The aim is a mean nearest-neighbour distance of 2.1263 Å for Zr2Ti2NbN5 (C2/m), within 0.0020 Å, by changing the biaxial strain in the (001) plane. Each setting was calculated with PBEsol, using Quantum ESPRESSO. Keep in mind that we can only run the calculations at -3, -2, -1 and 0 %, so the answer has to be one of those settings.

A first run at -3 % gives 2.1214 Å. The current result is too low, and stretching a crystal usually moves its atoms apart. Putting those two together, the next setting to try was -2 %. It gave 2.1298 Å. The search ends without a match. The target of 2.1263 Å falls between the results for the neighbouring settings -3 % and -2 %, and both miss it by more than the tolerance. -2 % comes closest, with 2.1298 Å. Interpolating linearly, the target would be reached at roughly -2.4 %.